We want to know at which thickness of a hydrogen-capped film with (110) faces the electron affinity of SiSn (zinc blende) reaches 3.365 eV, within 0.020 eV. We answer this with PBE calculations in VASP 6.6.1. Runs are available at 4.3, 6.4, 8.6 and 10.7 Å and at no other settings.

At 8.6 Å, the starting point, the calculation yields 3.472 eV.

This is too high. With a single run we cannot tell which direction to move, so a second run is made at 4.3 Å. It gives 3.120 eV.

Since the results at 4.3 Å and 8.6 Å bracket the target, we try 6.4 Å, which lies between the two, and get 3.363 eV.

That is within the tolerance, and the search stops here, after three runs in total.

All runs discussed so far are collected in the following table, in the order they were carried out.

| thickness (Å) | electron affinity (eV) |
|---|---|
| 8.6 | 3.472 |
| 4.3 | 3.120 |
| 6.4 | 3.363 |